At which biaxial strain in the (100) plane does the mean nearest-neighbour distance of SiGe (Pmma) reach 2.419 Å, within 0.003 Å? Calculations with WC in SIESTA 5.4.2 answer this. We can run the calculation at -1.2, 0, +1.2 and +2.4 % only.

The calculation at +1.2 % comes first. It gives 2.410 Å. The result is too low. Recall that stretching a crystal usually moves its atoms apart. We therefore try +2.4 % and get 2.425 Å. Settings +1.2 % and +2.4 % are neighbours. The target 2.419 Å lies between their results. Neither result is close enough. +2.4 % comes closest, with 2.425 Å. On a straight line between the two, the target is reached at about +1.9 %.